We sought, among 9 sheets that contain tellurium, one with an ionisation energy of 6.12 eV, within 0.08 eV. The ionisation energy was calculated for one candidate at a time, using r2SCAN+D3(BJ)-ATM in the unnamed plane-wave code. As a starting point, the following table gives the band gap of each candidate from earlier calculations.

```
candidate                  form  band gap (eV)
HfTeSe             single layer          0.249
GeSbTe3                2 layers          0.690
Y2Te2Se    parallel, Te over Te          1.256
GaTeCl                 3 layers          2.605
ScSbTe3                3 layers          0.515
HfTeS              single layer          0.227
CdMoTeO6               2 layers          3.491
GeBiTe3                3 layers          0.855
MoTeSe                 3 layers          1.142
```

For sheets that contain tellurium, earlier results indicate that the ionisation energy is mostly higher where the band gap is larger. This served as a guide in the search.

We began with GaTeCl, whose ionisation energy comes out as 6.82 eV. Being too high, the value calls for a smaller band gap. For MoTeSe, with 1.142 eV, the result is 5.05 eV. Being too low, the value calls for a larger band gap. For Y2Te2Se, with 1.256 eV, the result is 6.15 eV. The search among crystals stopped here, with the sought crystal identified after three runs.